Of 10 films that contain titanium, which reaches an ionisation energy of 6.570 eV, within 0.070 eV? Calculations with PBE in VASP answer this, one candidate at a time. Earlier calculations provide the mean nearest-neighbour distance listed below for each candidate.

```
candidate        crystal structure                    film  mean nearest-neighbour distance (Å)
LaTi2TaO8(100)               I-4m2                   3.5 Å                               1.8601
Zr3Ti3S4O8(001)                  –   8 Å, S at the surface                               2.0472
TiGeO4(100)                   Cmmm                   6.5 Å                               1.8437
TiPtSiGe(100)               Pmn2_1                   3.7 Å                               2.4291
Ti2Ge3O10(001)                   –  7 Å, Ti at the surface                               1.8718
HfTiS4(010)                     Pc                  11.9 Å                               2.3980
Sr2ZrTiO6(100)                I4/m                   8.5 Å                               2.0624
La2MgTiO6(010)              P2_1/c                   5.7 Å                               2.0083
TiO2(110)                 I4_1/amd                   6.7 Å                               1.8575
Sc2TiSiO7(010)                  Cm                  13.2 Å                               1.7879
```

Within films that contain titanium, earlier results show mean nearest-neighbour distance and ionisation energy mostly moving in opposite directions, a larger mean nearest-neighbour distance with a lower ionisation energy. This guides the search.

1. For TiGeO4(100), the first candidate, the ionisation energy is 7.765 eV.
2. This is too high, so the next candidate has a larger mean nearest-neighbour distance: Sr2ZrTiO6(100), with 2.0624 Å. It gives 5.946 eV.
3. The last two results, joined by a straight line, suggest a mean nearest-neighbour distance of about 1.9874 Å. The nearest candidate still available is La2MgTiO6(010) at 2.0083 Å. It gives 5.132 eV.
4. The result for La2MgTiO6(010) moved away from the target, against the rule of thumb, so mean nearest-neighbour distance is not all that counts. We are below the target and move to TiO2(110), whose mean nearest-neighbour distance of 1.8575 Å is smaller. This gives 6.544 eV.

This meets the target within the tolerance, so the search ends here with this crystal.